# Locating the pressure at which Rb2O (antifluorite) reached the desired density

Calculations with HSE06 in the unnamed code were made to find at which pressure the density of Rb2O (antifluorite) would come to 4.134 g/cm³, with a tolerance of 0.010 g/cm³. No settings other than 0, 0.5, 1, 1.5 and 2 GPa could be used for the runs.

The first run, at 0 GPa, gave 3.995 g/cm³.

So far the result had been too low. It is known that pressure raises the density. The search therefore moved to 1 GPa, and this gave 4.136 g/cm³.

The result was therefore close enough to the target of 4.134 g/cm³, and no further runs were made.